At which strain along [001] under uniaxial stress does the volume per atom of CoNiCu2 (Imm2) reach 11.43 Å³, within 0.01 Å³? Calculations with EAM in LAMMPS answer this. The possible settings are -1.5, 0, +1.5 and +3 %. Values between them were not calculated.

The first run is made at 0 %. The result is 11.50 Å³. So far the value was too high. The search moved to −1.5 % because stretching a crystal usually gives it more volume. This run gave 11.43 Å³. The result lies within the tolerance. No further runs were needed.